Crystals of three elements: identification of a crystal with a specified c-axis Drude plasma energy

Which of 11 crystals of three elements has a c-axis Drude plasma energy of 6.59 eV within 0.10 eV? To answer this, the c-axis Drude plasma energy was calculated candidate by candidate using PBEsol in the unnamed code. For each candidate, the Fermi velocity is available from earlier calculations and is given in the following table.

```
candidate  structure  mean Fermi velocity (×10⁵ m/s)
AgAu2Sn        P-6m2                             7.6
ScVN2           R-3m                             3.5
PtRhIr2       I4/mmm                             4.5
AlGaCo2       P4/mmm                             2.4
CuRuMo2         P4mm                             2.6
NiCu2Pt       I4/mmm                             3.2
NbGaCo2       P4/mmm                             3.9
NbVB            P3m1                             3.3
ZrTiC            R3m                             3.3
TiTaC2         P-6m2                             6.1
NbAl2Ru        I-4m2                             3.7
```

Earlier results for crystals of three elements show that those with a higher Fermi velocity mostly have a higher c-axis Drude plasma energy. This trend guided the choice of candidates.

Starting with ZrTiC, the c-axis Drude plasma energy comes out as 2.87 eV. The result is too low. The next candidate, TiTaC2, has a higher Fermi velocity (6.1 ×10⁵ m/s) and gives 6.65 eV. The result matches the target of 6.59 eV within the tolerance, so this is the crystal sought.